To find which of 8 crystals of two elements reaches a minimum direct gap of 2.1 eV, to within 0.2 eV, the candidates go through G0W0@r2SCAN calculations in VASP 6.6.1 one at a time. Before these calculations, the crystal structures were relaxed with r2SCAN. The mean atomic mass of every candidate is already known and listed below.

| candidate | structure | mean atomic mass (u) |
|---|---|---|
| GaSe | Pnnm | 74.35 |
| MgO | zinc blende | 20.15 |
| BaSi2 | Pnma | 64.50 |
| MgO | CsCl type | 20.15 |
| AlSe | Pnnm | 52.98 |
| MgTe | zinc blende | 75.95 |
| ZnTe | P6_422 | 96.49 |
| InSe | Pnnm | 96.90 |

Earlier results for crystals of two elements show that those with a higher mean atomic mass mostly have a smaller minimum direct gap. This guides the choice of the next candidate. Calculated first, AlSe yields a minimum direct gap of 2.7 eV. The value is above the target, so the next choice is GaSe, with a higher mean atomic mass of 74.35 u, and it gives 2.5 eV. The result lies above the target. We move to a crystal with a higher mean atomic mass, MgTe (75.95 u), and get 4.0 eV. With MgTe, the result drifts away from the target instead of toward it, so factors besides mean atomic mass play a part. The search moves on. Since the result is too high, the search turns to InSe, whose mean atomic mass is higher at 96.90 u. Its result is 2.1 eV. This crystal meets the target, and the search stops here.